### Finding the biaxial strain in the (001) plane at which Al7Co (Pmmm) reached a chosen volume per atom

In this example we wanted to know at which biaxial strain in the (001) plane the volume per atom of Al7Co (Pmmm) reached 15.253 Å³, within 0.010 Å³. We answered this with PBE calculations in VASP. We could only run calculations at 0, +0.5, +1 and +1.5 %, so we limited the search to these settings.

Our first run was at 0 %. It gave 15.065 Å³.

At this point the value was too low. We knew that stretching a crystal usually gives it more volume, so we chose +0.5 % as the next setting, on the side that this pointed to. It gave 15.159 Å³.

A linear estimate from the last two runs put the target near +1.00 %. We used +1 %, the closest setting we could take, and obtained 15.250 Å³.

The value lay within the tolerance, and the search was complete after three runs.